### Screening crystals of space group I4/mmm for a wanted Fermi velocity

The aim is to find which of 10 crystals of space group I4/mmm has a Fermi velocity of 4.662 ×10⁵ m/s, within 0.200 ×10⁵ m/s. The Fermi velocity is calculated for one candidate at a time with optB88-vdW in CP2K. For each candidate, the mean nearest-neighbour distance was already available from earlier calculations:

```json
[
  {"candidate": "AuPt2", "mean nearest-neighbour distance (Å)": 2.82},
  {"candidate": "AlTc2", "mean nearest-neighbour distance (Å)": 2.64},
  {"candidate": "YC2", "mean nearest-neighbour distance (Å)": 1.68},
  {"candidate": "PdPt2", "mean nearest-neighbour distance (Å)": 2.81},
  {"candidate": "CaSi2", "mean nearest-neighbour distance (Å)": 2.45},
  {"candidate": "TaAl3", "mean nearest-neighbour distance (Å)": 2.76},
  {"candidate": "TaGa3", "mean nearest-neighbour distance (Å)": 2.72},
  {"candidate": "Ni3Sn", "mean nearest-neighbour distance (Å)": 2.63},
  {"candidate": "LuC2", "mean nearest-neighbour distance (Å)": 1.65},
  {"candidate": "NbAu2", "mean nearest-neighbour distance (Å)": 2.86}
]
```

The next candidate was chosen using a trend from earlier results for crystals of space group I4/mmm: a larger mean nearest-neighbour distance mostly goes with a lower Fermi velocity.

1. The first calculation, for CaSi2, gives 6.085 ×10⁵ m/s.
2. Because this is too high, we move to a larger mean nearest-neighbour distance and calculate TaGa3, whose mean nearest-neighbour distance is 2.72 Å. This gives 3.762 ×10⁵ m/s.
3. From a straight line through the last two results, the target should lie at a mean nearest-neighbour distance of about 2.62 Å. Ni3Sn, at 2.63 Å, is the nearest of those left and gives 3.795 ×10⁵ m/s.

The target was 4.662 ×10⁵ m/s. Judging by the results and the guiding rule, this requires a mean nearest-neighbour distance from 2.45 Å to 2.63 Å. No candidate left to try has a value in this window, so the search stops. The nearest value found was 3.795 ×10⁵ m/s, for Ni3Sn.